The aim here is to find the biaxial strain in the (010) plane at which the electronic permittivity of NaIO2F2 (Cmcm) comes to 2.75, within 0.01. Each step is a PBEsol calculation run in VASP. Calculations are available only at -1.2, 0, +1.2 and +2.4 %, so the answer has to be one of these settings.

The search opens with a run at 0 %, which gives 2.80. The result lies above the target, and the direction is not yet known, so we add a run at -1.2 %. It gives 2.85. A straight line through the last two runs reaches the target at about +1.2 %. The nearest available setting is +1.2 %, which gives 2.75. This lies within the tolerance, so 2.75 counts as reached after three runs in total.